### Searching crystals of space group Pm that contain platinum for a wanted net spin moment per atom

The task is to pick, from 12 crystals of space group Pm that contain platinum, one with a net spin moment per atom of 1.8 μB, allowing 0.1 μB either way. The net spin moment per atom of each candidate is calculated with PBE in VASP 6.6.1, one at a time. For each candidate, the mean nearest-neighbour distance is known from previous calculations. These values are collected here.

```
candidate     mean nearest-neighbour distance (Å)
MnFe4Co3Pt2                                 2.475
Fe2CoNiPt3Rh                                2.621
NiPt2RuSi4                                  2.400
MnFe4Pd3Pt2                                 2.668
Fe6Co2Ni3Pt                                 2.498
VCoPt2Si4                                   2.400
V4CoNiPt2                                   2.566
Fe4CoNi4Pt                                  2.516
Fe2Ni8PdPt                                  2.476
Co2Ni8PdPt                                  2.459
V2NiPt3Si2                                  2.405
Fe3Ni5PdPt3                                 2.538
```

Earlier results for crystals of space group Pm that contain platinum show that those with a larger mean nearest-neighbour distance mostly have a larger net spin moment per atom. We used this to guide our choice of candidates.

First we calculate V4CoNiPt2, which gives 0.4 μB. This is too low, so we next take a crystal with a larger mean nearest-neighbour distance: MnFe4Pd3Pt2, whose mean nearest-neighbour distance is 2.668 Å. It gives 1.7 μB. This crystal is therefore the one we set out to find, with 1.8 μB as the target, and no further candidates needed checking.